At which pressure does TiRuBi2O6 (C2/m) have a density of 8.901 g/cm³, to within 0.040 g/cm³? Calculations with r2SCAN in VASP are used to answer this. At present, the calculations can be carried out at 0, 4, 8, 12 and 16 GPa only.

At 0 GPa, the first result is 8.654 g/cm³. The value so far is too low. Because pressure raises the density, the next run uses 8 GPa, which gives 9.143 g/cm³. Using a straight line through the two latest results gives about 4.0 GPa, and the run at 4 GPa, the nearest setting, gives 8.914 g/cm³. With this result inside the tolerance, no further runs are needed.

The table below lists every run described above, in the order in which it was made.

```json
[
  {"pressure (GPa)": 0, "density (g/cm³)": 8.654},
  {"pressure (GPa)": 8, "density (g/cm³)": 9.143},
  {"pressure (GPa)": 4, "density (g/cm³)": 8.914}
]
```